Which of 16 films that contain vanadium reaches a surface energy of 3.95 J/m², within 0.10 J/m²? We compute candidates one by one using r2SCAN in the unnamed plane-wave code. The mean nearest-neighbour distances of the candidates come from earlier calculations and are listed below.

| candidate | crystal structure | film | mean nearest-neighbour distance (Å) |
|---|---|---|---|
| MgVO3(110) | Cmcm | 4.7 Å | 1.735 |
| CaVO3(100) | Pnma | 5.3 Å | 1.908 |
| BiVO4(101) | I4_1/a | 9.3 Å | 1.787 |
| NbVO5(010) | Cm | 5.5 Å | 1.732 |
| VTlO3(010) | Pbcm | 21.9 Å | 1.902 |
| Na3VO4(100) | I-42m | 12.5 Å | 1.906 |
| VMoN2(11-20) | P-6m2 | 5.6 Å | 1.972 |
| TiVSi2Ge2(110) | F222 | 8.2 Å | 2.491 |
| VCoB2(100) | I-4m2 | 5.9 Å | 1.932 |
| Nb2VWO8(010) | Cmm2 | 3.4 Å | 1.938 |
| V4W3(001) | I4/mmm | 10.6 Å | 2.565 |
| VCoSi(110) | half-Heusler | 5.7 Å | 2.257 |
| VW3Si6Ge2(100) | C2/m | 11.8 Å | 2.544 |
| V8N(100) | P4_2/mnm | 12.9 Å | 2.200 |
| VB2(10-11) | P6/mmm | 7.8 Å | 1.871 |
| TiVCo2Si2(100) | Pmn2_1 | 5.4 Å | 2.300 |

Within films that contain vanadium, earlier results show that a larger mean nearest-neighbour distance mostly means a higher surface energy. The search relies on this rule for these crystals only. We begin the search at TiVSi2Ge2(110), which yields 2.06 J/m². That is too low, so we move to a crystal with a larger mean nearest-neighbour distance: V4W3(001), at 2.565 Å. It gives 4.01 J/m². This crystal fits 3.95 J/m², so the search closes after two runs.